## Adjusting thickness of a film with (100) faces to reach a target mean nearest-neighbour distance in Sc3Al2N5 (C2/m)

At which thickness of a film with (100) faces does Sc3Al2N5 (C2/m) have a mean nearest-neighbour distance of 1.90 Å, to within 0.01 Å? Calculations with PBEsol in VASP are used to answer this. We can run the calculations at 4.4, 8.8, 13.3 and 17.7 Å, and at no other settings.

The first run, at 17.7 Å, gives 2.03 Å. Starting from an end setting gave a result that is too high. The search therefore proceeds in the one direction left open, to 13.3 Å, where the result is 2.01 Å. Next comes 8.8 Å, further along the same direction, because the last step was too small. The result is 1.96 Å. The last change moved toward the target without reaching it, and 4.4 Å, further on, gives 1.90 Å. At 4.4 Å, the result of 1.90 Å lies within the tolerance, so the search ends after four runs.

All of the runs mentioned above appear in the following table, in the order they were carried out.

| thickness (Å) | mean nearest-neighbour distance (Å) |
|---|---|
| 17.7 | 2.03 |
| 13.3 | 2.01 |
| 8.8 | 1.96 |
| 4.4 | 1.90 |